## Finding the biaxial strain in the (001) plane at which HfTiB2 (P2_1/m) reaches a given strain normal to the plane

The question was which biaxial strain in the (001) plane gave HfTiB2 (P2_1/m) a strain normal to the plane of -0.220 %, within 0.050 %. It was answered with calculations using PBE in GPAW 26.7.0. The workflow allowed runs at -1, -0.5, +0.5 and +1 % and at no other settings.

The first run, at +1 %, gave -0.507 %. The run left the value too low. As a crystal that is stretched in a plane usually gets thinner across it, the setting was moved to -0.5 %, and the result was 0.262 %. A straight line through the last two runs reached the target at about +0.44 %. The nearest setting available was +0.5 %, which gave -0.255 %. This met the tolerance, and no further runs were needed. In total, three runs were made.